Using HSE06 in VASP 6.6.1, we calculate the band gap of 14 crystals of three elements one by one until we find a band gap of 0.80 eV within 0.20 eV. Each crystal structure was first relaxed with r2SCAN, and the calculations started from these geometries. The mean atomic mass is already known for every candidate and is listed below.

| candidate | structure | mean atomic mass (u) |
|---|---|---|
| Ga2AsP | Pmn2_1 | 61.34 |
| Zn3CdO4 | P-4m2 | 46.57 |
| Si3GeC2 | Cc | 30.15 |
| Na4FeO3 | Cc | 24.48 |
| ZrSi2O6 | Immm | 27.04 |
| GaIn5Sb6 | P3m1 | 114.53 |
| Sc3InO6 | Cm | 34.57 |
| ZnPb3Se4 | Pm-3m | 125.36 |
| ScAsO4 | I4_1/amd | 30.65 |
| LiZnN | half-Heusler | 28.78 |
| AlCoGe | P4/nmm | 52.85 |
| Sr3BiAs | Pm-3m | 109.35 |
| Ga3SbAs2 | Cm | 80.13 |
| YInN2 | R-3m | 57.94 |

For crystals of three elements, earlier results suggest a simple rule: a higher mean atomic mass usually means a smaller band gap. We let this rule steer the search.

The first calculation, for Zn3CdO4, gives 1.81 eV. That is too high, so the next candidate has a higher mean atomic mass: Ga2AsP, with 61.34 u. It gives 2.07 eV. Here the trend breaks down: Ga2AsP ends up further from the target. We keep in mind that the mean atomic mass is only a rough guide and continue. Since the value lies above the target, we turn to a crystal with a higher mean atomic mass, namely Ga3SbAs2 with 80.13 u, and obtain 0.73 eV. This is the crystal that meets the target of 0.80 eV, so the search is complete.